For MgC2 (I4/mmm), we search for the thickness of a film with (001) faces at which the minimum direct gap equals 2.901 eV within 0.020 eV. All runs use r2SCAN in GPAW. Runs are possible at 8.4, 11.2, 14.1 and 16.9 Å, and at no other setting.

A first run at 8.4 Å returns 3.101 eV.

The run at the extreme setting returns a value above the target. This leaves settings on one side only, and the next candidate there is 14.1 Å. It yields 2.733 eV.

Between 8.4 Å and 14.1 Å the value crosses the target, so we pick 11.2 Å. The result is 2.908 eV.

With this run the target 2.901 eV is met within the tolerance. The search is complete after three runs.

Below, the runs appear in the order in which we perform them.

```
thickness (Å)  minimum direct gap (eV)
8.4                              3.101
14.1                             2.733
11.2                             2.908
```